**Matching a prescribed change in volume per atom within a set of mercury-doped crystals**

This section seeks, among 11 mercury-doped crystals, one whose change in volume per atom is 1.006 % within 0.200 %. Each candidate is calculated in turn with r2SCAN in VASP 6.6.1.

Listed in the following table is the distance to the site's neighbours of each candidate, as obtained in earlier calculations.

```
candidate,crystal structure,defect,mean distance to neighbours (Å)
ZnMoO4,P2/c,"Hg-doped, cell of 24 atoms",2.29
ZnCd3Se4,P-43m,"Hg-doped, cell of 32 atoms",2.68
AlBAs2,Cm,"Hg-doped, cell of 32 atoms",2.59
Al5Co2,P6_3/mmc,"Hg-doped, cell of 28 atoms",2.65
BaMg2Tl,Heusler,"Hg-doped, cell of 32 atoms",3.23
Nb3In,Pm-3n,"Hg-doped, cell of 32 atoms",2.97
NbAl3,I4/mmm,"Hg-doped, cell of 36 atoms",2.86
CdAg2SnSeS3,Cm,"Hg-doped, cell of 32 atoms",2.62
AlIn2As3,Imm2,"Hg-doped, cell of 30 atoms",2.63
CdSe,wurtzite,"Hg-doped, cell of 36 atoms",2.68
LuAl3O6,R3,"Hg-doped, cell of 40 atoms",2.31
```

The choice of the next candidate draws on earlier results for mercury-doped crystals: there, a larger distance to the site's neighbours mostly accompanies a smaller change in volume per atom.

The first candidate is Hg-doped AlBAs2, with a change in volume per atom of 3.623 %.

Too high a result points to a larger distance to the site's neighbours, and Hg-doped Nb3In, at 2.97 Å, is calculated next, yielding -0.189 %.

The last two results, joined by a straight line, point to a distance to the site's neighbours of about 2.85 Å. With 2.86 Å, Hg-doped NbAl3 comes closest of the remaining candidates. Its result is 1.060 %.

This crystal is therefore the one that was sought.